# Minimum direct gap of AlB2N3 (C2/m) as a function of pressure

For AlB2N3 (C2/m), the aim is a minimum direct gap of 2.93 eV within 0.01 eV, reached by varying the pressure. The runs use rev-vdW-DF2 in Quantum ESPRESSO. Calculations are available only at the settings 0, 0.5, 1, 1.5 and 2 GPa.

The opening run is made at 0 GPa and gives 2.89 eV. The value from the first run, made at the end of the available range, is too low. The search accordingly moves to the settings that remain on one side, beginning with 1 GPa, which gives 2.98 eV. The last two runs, joined by a straight line, point to roughly 0.44 GPa. At 0.5 GPa, the closest setting that can be used, the result is 2.93 eV. With the result inside the tolerance, the search is complete after three runs.